Search over the pressure for a target lattice parameter a of BaSrZr2O6 (Imm2)

Calculations with PET-OMat-S in UPET are used to find the pressure at which BaSrZr2O6 (Imm2) has a lattice parameter a of 5.737 Å, to within 0.010 Å. Calculations are available for 0, 4, 8 and 16 GPa only.

A first run at 8 GPa gives 5.830 Å. The result is too high, and pressure usually shortens the lattice parameters. The next setting is therefore 16 GPa, for which 5.742 Å is obtained. This is within the tolerance, and the search is ended.